# Which of the crystals of space group P2/m has the effective electron mass we want?

Among 11 crystals of space group P2/m, which one has an effective electron mass of 0.78 mₑ, within 0.02 mₑ? I find out with r2SCAN calculations in the unnamed plane-wave code, one crystal at a time.

Here is the minimum direct gap of each candidate, as known from previous calculations.

| candidate | minimum direct gap (eV) |
|---|---|
| Sc5InN6 | 0.91 |
| LiLaZrTiO6 | 2.77 |
| NaLaZrTiO6 | 2.84 |
| Bi4S3O3 | 0.83 |
| BaSrZrHfO6 | 4.12 |
| Si3SnO8 | 3.95 |
| La4N3F3 | 1.50 |
| Si3GeO8 | 4.89 |
| Y4S3O3 | 1.21 |
| Mg3Zn3N4 | 1.33 |
| Sc4S3O3 | 0.48 |

In earlier results for crystals of space group P2/m, the minimum direct gap and the effective electron mass mostly rise together: a larger minimum direct gap usually means a larger effective electron mass. I let this guide the search. For La4N3F3, the first candidate, I get an effective electron mass of 0.66 mₑ. The result is below the target. I therefore choose LiLaZrTiO6, with a larger minimum direct gap of 2.77 eV, and get 0.77 mₑ. It matches the target of 0.78 mₑ within the tolerance, so this is the crystal I was looking for.